# Selecting from elemental crystals a crystal of given bulk modulus

The question here is which of 12 elemental crystals has a bulk modulus of 194.4 GPa, within 9.0 GPa. The bulk modulus is calculated with LAK in VASP 6.6.1, for one candidate at a time. Previous calculations have already established the volume per atom of the candidates, and these values are listed here.

| candidate | volume per atom (Å³) |
|---|---|
| Rh (fcc) | 14.499 |
| Sn (diamond) | 38.069 |
| Al (fcc) | 15.820 |
| Cr (bcc) | 11.732 |
| Ta (bcc) | 19.010 |
| Co (fcc) | 11.564 |
| Ni (fcc) | 11.156 |
| Na (bcc) | 37.252 |
| Au (fcc) | 19.253 |
| Mo (bcc) | 16.327 |
| Ir (fcc) | 14.622 |
| Pt (fcc) | 16.041 |

Earlier results for elemental crystals show that those with a larger volume per atom mostly have a lower bulk modulus. This guides the choice among the candidates.

Taking Co as the first candidate, we obtain a bulk modulus of 184.0 GPa.

The value is below the target, and the next candidate is therefore Ni, whose volume per atom of 11.156 Å³ is smaller. Its result is 203.3 GPa.

The value lies within the tolerance, so this is the crystal the search was meant to find.